Searching over strain along [111] under uniaxial stress for a target minimum direct gap in MgSe (rock salt)

For MgSe (rock salt) I wanted the strain along [111] under uniaxial stress at which the minimum direct gap reaches 3.369 eV, within 0.010 eV. I searched for it with r2SCAN calculations in the unnamed code. The settings are limited to -4.5, -3, -1.5 and 0 %, so any run has to use one of them.

The search began at -4.5 %, with a result of 3.197 eV. The first run, made at the limit of the available settings, produced a value that was too low. All remaining candidates therefore lay on one side of it, and of these I took -1.5 %, which gave 3.375 eV.

Since this lies within the tolerance, no further runs were needed. The search took two runs in total. By interpolating between the runs, I place the exact target of 3.369 eV at about -1.60 %.